Finding the strain along [100] under uniaxial stress at which ZrTiN2 (C2/m) has the desired density

This search concerns ZrTiN2 (C2/m): which strain along [100] under uniaxial stress brings its density to 6.64 g/cm³, within 0.01 g/cm³? Each run is a calculation with PBEsol in VASP. Runs may be made at -4.5, -3, -1.5 and 0 %. No other settings are possible.

The initial run at 0 % gives a value of 6.52 g/cm³. The value obtained is too low. Physically, stretching a crystal usually lowers its density. The search accordingly proceeds to −3 %, with a result of 6.60 g/cm³.

Drawing a straight line through the last two results places the target at about −4.5 %. The run is made at −4.5 %, the nearest setting, and gives 6.64 g/cm³. This is within the tolerance, and the search ends here.